Goal: a minimum direct gap of 2.5 eV, within 0.1 eV, among 10 films with (110) faces that contain nitrogen. One candidate per run, calculated with PBEsol in GPAW.

The table lists the mean nearest-neighbour distance for each candidate, taken from earlier calculations.

| candidate | crystal structure | film | mean nearest-neighbour distance (Å) |
|---|---|---|---|
| ScN(110) | rock salt | 6.3 Å | 2.0668 |
| ScAlN2(110) | P4/mmm | 12.9 Å | 2.0888 |
| Sc2InN3(110) | I4/mmm | 4.5 Å | 2.1566 |
| Ca2ZnN2(110) | I4/mmm | 10.0 Å | 2.0378 |
| Ge2N2O(110) | Cmc2_1 | 4.9 Å | 1.7761 |
| YAl2N3(110) | Cmc2_1 | 5.0 Å | 1.9021 |
| BN(110) | zinc blende | 6.4 Å | 1.5055 |
| Ca3BN3(110) | P4/mmm | 10.0 Å | 1.8819 |
| LaVN2F2(110) | Imma | 8.0 Å | 1.8719 |
| AlN(110) | zinc blende | 9.3 Å | 1.8523 |

In earlier results on films with (110) faces that contain nitrogen, mean nearest-neighbour distances and minimum direct gaps mostly move in opposite directions, a larger mean nearest-neighbour distance going with a smaller minimum direct gap. The search relies on this.

1. Ca2ZnN2(110) comes first and gives 1.1 eV.
2. Next, with a smaller mean nearest-neighbour distance: Ge2N2O(110) (1.7761 Å), giving 2.2 eV.
3. Too low. A candidate with a smaller mean nearest-neighbour distance is next, BN(110) (1.5055 Å), which gives 2.5 eV.

This crystal is the one sought, and the search ends.